Which of 10 crystals that contain chlorine has an effective electron mass of 0.248 mₑ within 0.008 mₑ? Effective electron mass is calculated one candidate at a time with PBE+D3(BJ) in VASP. The structures used had been relaxed with PBEsol.

From previous calculations, the candidates have the following band gaps:

```
candidate             band gap (eV)
Na5BrCl4 (I4/mmm)               4.8
Li5BrCl4 (I4/mmm)               5.9
Mg2BrCl3 (P-6m2)                2.9
CsRbPb2Cl6 (P4/mmm)             1.9
Na3Ag2Cl5 (Immm)                2.0
K6ICl5 (Cmmm)                   4.6
CsRbCl2 (P4/mmm)                4.8
Ag5BrCl4 (I4/mmm)               0.6
Cs2Pb2Br3Cl3 (P-4m2)            1.7
Cs2Pb2Br3Cl3 (R-3m)             1.7
```

In earlier results for crystals that contain chlorine, band gaps and effective electron masses mostly rise together: a larger band gap usually means a larger effective electron mass. This guides the choice. First candidate: Na3Ag2Cl5, 0.361 mₑ. Above the target, so a smaller band gap is tried next. Ag5BrCl4, at 0.6 eV, gives 0.248 mₑ. This crystal is the one looked for, and the search ends here.